The goal is to find, among 9 hafnium vacancies in crystals that contain tellurium, one with a defect formation energy of 1.61 eV ± 0.04 eV. Each candidate is calculated with PBE+D3(BJ) in the unnamed plane-wave code. Previous calculations provide the outward shift of the neighbours of every candidate, as listed below.

| candidate | crystal structure | defect | mean outward shift of neighbours (Å) |
|---|---|---|---|
| HfTe2 | CdI2 type | Hf vacancy, cell of 26 atoms | 0.0 |
| HfTiTe4 | P-3m1 | Hf vacancy, cell of 23 atoms | -0.1 |
| ZrHfTe2S2 | P3m1 | Hf vacancy, cell of 23 atoms | -0.1 |
| ZrHfTe2Se2 | P3m1 | Hf vacancy, cell of 23 atoms | 0.1 |
| HfTe5 | Cmcm | Hf vacancy, cell of 35 atoms | -0.2 |
| Hf2TeSe2S | P3m1 | Hf vacancy (next to 3 Se and 3 Te), cell of 23 atoms | 0.1 |
| ZrHf2Te3Se3 | P3m1 | Hf vacancy (site 2 of 2), cell of 35 atoms | 0.1 |
| HfTaTeSe3 | Pm | Hf vacancy (next to 3 Se and 3 Te), cell of 23 atoms | -0.1 |
| Hf3Sn3Te4Se2S6 | P3 | Hf vacancy, cell of 35 atoms | 0.1 |

The choice of candidate follows a trend seen in earlier results for hafnium vacancies in crystals that contain tellurium: a larger outward shift of the neighbours mostly comes with a higher defect formation energy.

1. Starting with the Hf vacancy in HfTe2, we obtain a defect formation energy of 4.14 eV.
2. Too high. The next candidate, the Hf vacancy in HfTe5, has a smaller outward shift of the neighbours of -0.2 Å and gives 1.58 eV.

With this result, the sought crystal is found and the search is complete.